The in-plane stress of TaMoS4 (P-6m2) as a function of biaxial strain in the (0001) plane

The question here: at what biaxial strain in the (0001) plane does the in-plane stress of TaMoS4 (P-6m2) reach −2.636 GPa, within 0.300 GPa? We answer it with PBE+D3(BJ) calculations in the unnamed plane-wave code. Keep in mind that the runs are limited to -1, -0.5, +0.5 and +1 %.

Starting at +1 %, we obtain 2.627 GPa.

We are too high at the moment. Recall that more stretching needs more tensile stress. Following that, we try +0.5 % next, which gives 1.336 GPa.

Going by a straight line through the two latest runs, the target sits at about −1.04 %. We run at −1 % and obtain −2.813 GPa.

This is within the tolerance, and no further runs are needed.